## Matching a wanted bulk modulus among crystals with the wurtzite structure

Which of 8 crystals with the wurtzite structure has a bulk modulus of 126.8 GPa, within 6.0 GPa? To answer this, the candidates are calculated one at a time with PW91 in GPAW 26.7.0.

The following table collects known values. It lists the volume per atom of each candidate, as found in earlier calculations.

```
candidate,volume per atom (Å³)
HgO,18.464
CdTe,35.800
CdSe,29.474
GaN,12.106
AlN,10.672
BN,5.948
AlSb,29.923
InN,15.943
```

Earlier work on crystals with the wurtzite structure gives a rule. A larger volume per atom mostly means a lower bulk modulus. The search follows this rule.

The first candidate is GaN. Its bulk modulus comes out as 185.2 GPa. The result is too high. The next candidate is HgO, with a larger volume per atom of 18.464 Å³. It gives 74.7 GPa. A straight line through the last two results puts the target at a volume per atom of about 15.466 Å³. Of the candidates left, InN comes nearest, at 15.943 Å³. It gives 125.4 GPa. The value is close enough to 126.8 GPa. This crystal is therefore the answer.